The task is to find, among 13 crystals that contain tin, a crystal whose mean nearest-neighbour distance is 2.7787 Å within 0.0300 Å. I run rev-vdW-DF2 in VASP 6.6.1 for one candidate after another. The following table gives the known mean atomic mass of every candidate.

```
candidate  structure  mean atomic mass (u)
Sn3Se2S4          Cm                 71.37
GeSnO2          P4mm                 55.83
MoGeSnC          R3m                 74.83
CdSnTeSe       P-6m2                109.42
ZnSnPbTe3       P3m1                129.01
Sn4TeSe2S         Pm                 99.06
W3SnSe8         Imm2                108.50
Sn2TeSe       P2_1/m                111.00
GeSnPCl       Pmn2_1                 64.44
SnSb2Te4        C2/m                124.66
SnSO            P3m1                 55.59
CaCuSnO3        P4mm                 45.06
GeSnSb4S8         Cm                 66.78
```

Earlier results for crystals that contain tin show that those with a higher mean atomic mass mostly have a larger mean nearest-neighbour distance. I use this to choose the next candidate. My first calculation is for Sn3Se2S4, which gives 2.6291 Å. This is too low, so I take a crystal with a higher mean atomic mass next: MoGeSnC, whose mean atomic mass is 74.83 u. It gives 2.2376 Å. Against the rule of thumb, MoGeSnC takes me further from the target. The mean atomic mass alone does not decide the result, and I go on. I need a higher value, so I go to a crystal with a higher mean atomic mass. For SnSb2Te4, with 124.66 u, I get 3.0857 Å. I draw a straight line through the last two points and read off a mean atomic mass of about 106.62 u. Among those left, W3SnSe8 (108.50 u) is nearest, and I get 2.5668 Å. A straight line through the last two results puts the target at a mean atomic mass of about 115.10 u. Of the candidates left, Sn2TeSe comes nearest (111.00 u), and it gives 2.8642 Å. Too high. The next candidate should have a lower mean atomic mass, so I pick CdSnTeSe (109.42 u), which gives 2.7889 Å. This is the crystal I was looking for, so the search ends after six runs.